Calculations with Tersoff in LAMMPS were used to establish the biaxial strain in the (10-10) plane at which Si3Ge (P3m1) attained a mean nearest-neighbour distance of 2.381 Å, with a tolerance of 0.002 Å. The grid of settings comprised -2, -1, 0, +1 and +2 % only.

The initial setting was 0 %, giving 2.364 Å. The result was too low. It is known that stretching a crystal usually moves its atoms apart. The search therefore moved to +2 %, and this run gave 2.381 Å. This agreed with the target of 2.381 Å within the tolerance, and no more runs were needed after two runs.